Finding a crystal with a chosen band gap among crystals of space group Cc

We have 17 crystals of space group Cc and want one whose band gap is 2.90 eV, give or take 0.20 eV. We calculate the band gap for one candidate after another with LAK in VASP 6.6.1. We take the crystal structures as relaxed beforehand with PBEsol, and compute everything here on top of them.

The table gives the mean atomic mass of each candidate, which we know from the start:

```
candidate   mean atomic mass (u)
Ge2SiN4                       33
BaPCl                         68
GeCO4                         25
Al2GaSb3                      81
Al2InN3                       35
Hg2SeS                       128
SiGeN2O                       29
Mg2In4SbAs                    88
Cd4Te3Se                     114
LiAgCO3                       29
TiSiN2O                       24
LiAgCS3                       37
Si2GeN4                       26
Ga2Se3                        75
Al2GaAs3                      58
GaIn2As3                      87
Zn4Te3S                       85
```

For crystals of space group Cc, earlier results tell us something useful: when the mean atomic mass is higher, the band gap is mostly smaller. So we let the mean atomic mass steer the search. We start with Cd4Te3Se, and its band gap comes out at 1.28 eV. That is too low, so we pick a crystal with a lower mean atomic mass: Al2GaSb3, at 81 u, which gives 1.44 eV. The result is below the target, so we go for a lower mean atomic mass. With Al2GaAs3, at 58 u, we get 2.12 eV. We take a linear estimate through the last two results: a mean atomic mass of about 32 u. The best match left is Ge2SiN4, at 33 u, which gives 3.44 eV. The linear estimate from our last two results points to a mean atomic mass of about 43 u. We take LiAgCS3, nearest at 37 u, and get 1.33 eV. Since we're below the target, we try Al2InN3, with its lower mean atomic mass of 35 u. It gives 2.90 eV. This crystal meets 2.90 eV, and we need to look no further.